The aim is to find the biaxial strain in the (0001) plane at which the minimum direct gap of ZnBeO2 (P3m1) reaches 4.62 eV, to within 0.01 eV. Calculations with PBE0@PBE in GPAW 26.7.0 are used for this. Before the calculations, the structures were relaxed using PBE. No settings other than -1.5, -0.75, 0, +0.75 and +1.5 % are available for calculation.

The search starts at 0 %, which gives 4.69 eV. Too high, but a single run cannot show which way to go. A second run at -0.75 % gives 4.66 eV.

A straight line through the last two runs reaches the target at about -1.75 %. The nearest available setting is -1.5 %, which gives 4.61 eV. That meets the target of 4.62 eV within the tolerance, and the search stops after three runs.